Biaxial strain in the (001) plane as a route to a target density in Ba3Al2Si2 (Immm)

The question is at which biaxial strain in the (001) plane the density of Ba3Al2Si2 (Immm) reaches 4.05 g/cm³, within 0.01 g/cm³. Calculations with PET-OMAD-S in UPET 0.3.1 answer it. Calculations are available only at -1, -0.5, 0, +0.5 and +1 %, so the answer must be chosen from these settings.

The first run, at 0 %, gives 4.10 g/cm³. Because stretching a crystal usually lowers its density, a value that is too high calls for a move to +0.5 %. That setting gives 4.07 g/cm³. A straight line through the two latest results gives about +0.83 % for the target. The nearest available setting, +1 %, yields 4.05 g/cm³. With this result inside the tolerance, the search stops.